Adjusting share of In replaced by Al to reach a target Young's modulus in InP (zinc blende)

For InP (zinc blende), we look for the share of In replaced by Al that gives a Young's modulus of 103 GPa within 2 GPa. The Young's modulus is calculated with PBEsol, using GPAW. Runs can be done at 0, 25, 50, 75 and 100 %, and at no other setting.

Run 1 is at 75 % and gives 106 GPa. The value is above the target. With only one run we cannot tell which way to move, so we try 25 %. The result is 91 GPa.

The target lies between the results at 25 % and 75 %. So the next run is at 50 %, which lies between them. It gives 98 GPa. Here the search stops without success. The closest result is 106 GPa, from 75 %. It is one of two neighbouring settings, 50 % and 75 %, whose results lie on either side of the target of 103 GPa. Neither is within the tolerance. A straight line between these two results meets the target at about 66 %.